We look for the biaxial strain in the (001) plane that brings the phonon-limited electron mobility at 300 K normal to the strained plane of ScInN2 (P-4m2) to 482.29 cm²/(V s), within 2.00 cm²/(V s), using PBEsol calculations in Quantum ESPRESSO. For the mobility, the bands were fitted to HSE06 in VASP, and the electron–phonon couplings come from a GGA in Quantum ESPRESSO. The accessible settings are limited to -2, -1, 0, +1 and +2 %.

The first run, at 0 %, gives 494.76 cm²/(V s). The result exceeds the target. A second run, at +2 %, shows the direction and gives 509.42 cm²/(V s). The last two runs give a linear estimate of about −1.7 %. At −2 %, the nearest available setting, the result is 471.22 cm²/(V s). By a straight line through the last two points, the target lies at about −0.8 %. −1 % is nearest and gives 481.54 cm²/(V s). The target is met at −1 % (481.54 cm²/(V s)) after four runs.